### The biaxial strain in the (001) plane at which RuO2 (rutile) reaches a target density

At which biaxial strain in the (001) plane does the density of RuO2 (rutile) come to 7.44 g/cm³, within 0.02 g/cm³? Calculations with PBEsol, run in SIESTA, are used to find out. Calculations are available only at -3.6, -2.4, -1.2 and 0 %.

Starting at -2.4 %, the result is 7.37 g/cm³. At this stage the result is too low. It is known that stretching a crystal usually lowers its density, so the search moved to -3.6 %, which gave 7.49 g/cm³. No setting meets the tolerance. The target of 7.44 g/cm³ lies between the results for the neighbouring settings -3.6 % and -2.4 %, but neither is close enough. The nearer is -3.6 %, with 7.49 g/cm³, and a straight line between the two results reaches the target at about -3.1 %.